Adjusting the pressure to obtain a target lattice parameter a for KYMgN2 (P-4m2)

The question addressed here was at which pressure the lattice parameter a of KYMgN2 (P-4m2) would equal 4.053 Å to within 0.004 Å. It was answered with PBEsol calculations in Quantum ESPRESSO 7.5. The grid of settings comprised 0, 1, 2, 3 and 4 GPa only.

The first run, at 2 GPa, gave 4.069 Å. The run so far had given a value that was too high. The next setting, 3 GPa, was taken on the side indicated because pressure usually shortens the lattice parameters. It yielded 4.052 Å. This agreed with the target of 4.053 Å within the tolerance, and no more runs were needed after two runs.